Finding a crystal with a given maximum zone-centre phonon frequency without LO shift among crystals that contain niobium

The task is to find, among 11 crystals that contain niobium, one with a maximum zone-centre phonon frequency without LO shift of 421.7 cm⁻¹, within 20.0 cm⁻¹. Candidates are calculated one after another with LDA in VASP.

Earlier calculations provide the mean nearest-neighbour distance of all candidates, listed here.

| candidate | mean nearest-neighbour distance (Å) |
|---|---|
| ScNbO4 (P-4m2) | 2.01 |
| TiNbMo2 (Heusler) | 2.72 |
| NbMoN2 (P6_3/mmc) | 2.15 |
| NbAl2Ni (I-4m2) | 2.65 |
| NbAlPb2O6 (P4/mmm) | 2.06 |
| NbCu (CsCl type) | 2.66 |
| NbSi2 (I4/mmm) | 2.66 |
| TaNbSb2 (Imm2) | 2.76 |
| TaNbN2 (P-6m2) | 2.20 |
| NbMo3C2N2 (Pm) | 2.16 |
| NbAlOs2 (Heusler) | 2.67 |

For crystals that contain niobium, earlier results suggest that the maximum zone-centre phonon frequency without LO shift is mostly lower where the mean nearest-neighbour distance is larger. We use this as a guide.

NbSi2 is the first candidate. Its result is 331.6 cm⁻¹.

The result is too low. Going to a smaller mean nearest-neighbour distance leads us to NbAl2Ni (mean nearest-neighbour distance 2.65 Å), with a result of 377.6 cm⁻¹.

The value is too low. TaNbN2, whose mean nearest-neighbour distance is smaller at 2.20 Å, comes next and gives 629.5 cm⁻¹.

After three runs, we stop the search without having found the crystal we were looking for. The rule we followed, together with the values obtained so far, places the wanted mean nearest-neighbour distance between 2.20 Å and 2.65 Å. No candidate left on the list lies in that interval. The nearest value we obtained was 377.6 cm⁻¹, for NbAl2Ni.